The task is to find which of 12 point defects in crystals that contain nitrogen has a change in volume per atom of 5.82 %, within 0.30 %. Single-candidate runs with PBE in GPAW 26.7.0 are used. The distance to the site's neighbours of each candidate, known from earlier calculations, is listed below.

```
candidate  crystal structure                      defect  mean distance to neighbours (Å)
TaWN2                   Pmm2                       25% O                           2.2920
Ge3N4                  I-43d  Se-doped, cell of 28 atoms                           2.3609
MgGeN2                  P3m1  Al-doped, cell of 36 atoms                           1.8178
InAlN2                  P3m1  Sc-doped, cell of 36 atoms                           2.0734
Ca2N                    R-3m                       25% C                           2.4857
GaW3N                  Pm-3m                       25% S                           2.2432
ScAl3N4                   Cm  Hf-doped, cell of 32 atoms                           2.0759
Si2N2O                Cmc2_1  Sb-doped, cell of 30 atoms                           2.0508
ZnSiN2                   R3m                     14.3% B                           1.4258
Hf3TiN4                 Cmmm                     16.7% W                           2.2387
Al2PN                    R3m                    12.5% Si                           1.8386
TiN                rock salt                       25% O                           2.1297
```

In earlier results for point defects in crystals that contain nitrogen, distance to the site's neighbours and change in volume per atom mostly rise together, with a larger distance to the site's neighbours corresponding to a larger change in volume per atom. Candidates are chosen accordingly.

1. The search begins with Se-doped Ge3N4, for which the calculated change in volume per atom is 6.58 %.
2. Too high. Moving to a smaller distance to the site's neighbours, GaW3N with 25% S (2.2432 Å) is calculated next and gives 5.98 %.

With a deviation from 5.82 % inside the tolerance, this crystal is the one sought.